To find the biaxial strain in the (11-20) plane at which MnSe (NiAs type) has a net spin moment per atom of 1.995 μB within 0.006 μB, runs at several settings are calculated with PBE in FLEUR MaX-R8.1. All structures used here had previously been relaxed with PBEsol. Calculations are available only at 0, +1.2, +2.4 and +3.6 %.

At 0 %, the first calculation gives 1.950 μB. At the first setting, which lies at the edge of the range, the value was too low. The search continues on the only side left, with +2.4 %, and the result is 2.030 μB. Drawing a straight line through the last two results puts the target near +1.4 %. The run is made at +1.2 %, the nearest available setting, and gives 1.995 μB. Since the value is now within the tolerance, no further runs are needed. The search took three runs in all.